Tuning the volume per atom of Sb (R-3m) by biaxial strain in the (0001) plane

For Sb (R-3m), the biaxial strain in the (0001) plane giving a volume per atom of 32.4 Å³, within 0.1 Å³, is located through PBE calculations in the unnamed code. Calculations can be set up at -2, -1, 0, +1 and +2 % and at no other settings.

The search begins at +1 %, with a result of 32.1 Å³. The current value is too low, and stretching a crystal usually gives it more volume. The search therefore moves to +2 %. The result there is 32.4 Å³. This is close enough to 32.4 Å³. The search is complete.